Calculations with GFN1-xTB in tblite were used to find at which pressure the mean nearest-neighbour distance of BP (zinc blende) came to 1.9683 Å, within 0.0020 Å. At no setting other than 0, 3, 6 and 12 GPa was a run possible.

The search began at 0 GPa, where the calculation gave 1.9809 Å. The result up to this point was too high. Because pressure usually brings the atoms closer together, the setting was changed to 6 GPa. This gave 1.9584 Å. From the last two runs, a linear estimate placed the target at roughly 3.4 GPa. The nearest setting available was 3 GPa, which gave 1.9693 Å. With this value inside the tolerance, the search was complete after three runs.